The task is to find a crystal with a band gap of 4.29 eV, within 0.20 eV, among 12 crystals that contain tantalum. The band gap of each candidate is computed separately with TPSS in VASP 6.6.1. Structural relaxation was carried out separately, with LDA, prior to these calculations.

Known values of the mean atomic mass for the candidates are as follows.

```json
[
  {"candidate": "Ba2TaSbO6 (Fm-3m)", "mean atomic mass (u)": 67},
  {"candidate": "TaW3 (Fm-3m)", "mean atomic mass (u)": 183},
  {"candidate": "Ta3WC4 (C2/m)", "mean atomic mass (u)": 97},
  {"candidate": "TaGaO4 (P1)", "mean atomic mass (u)": 52},
  {"candidate": "Ta3WC4 (C2/c)", "mean atomic mass (u)": 97},
  {"candidate": "TaGaO4 (C2)", "mean atomic mass (u)": 52},
  {"candidate": "TaGaO4 (P3_121)", "mean atomic mass (u)": 52},
  {"candidate": "TaNbN2 (P-6m2)", "mean atomic mass (u)": 75},
  {"candidate": "Ba2ScTaO6 (Fm-3m)", "mean atomic mass (u)": 60},
  {"candidate": "Ta3NbO10 (Pm)", "mean atomic mass (u)": 57},
  {"candidate": "Ta3VO10 (Pm)", "mean atomic mass (u)": 54},
  {"candidate": "Ba2TaRuO6 (Fm-3m)", "mean atomic mass (u)": 65}
]
```

In earlier results for crystals that contain tantalum, crystals with a higher mean atomic mass mostly have a smaller band gap. This rule, which applies to crystals that contain tantalum, directs the search.

The first candidate is Ba2ScTaO6. Its band gap comes out as 3.29 eV. The result falls short of the target. We therefore choose TaGaO4 (P1), whose mean atomic mass is lower (52 u), and obtain 4.37 eV. The result meets the target of 4.29 eV, so this is the crystal that was looked for.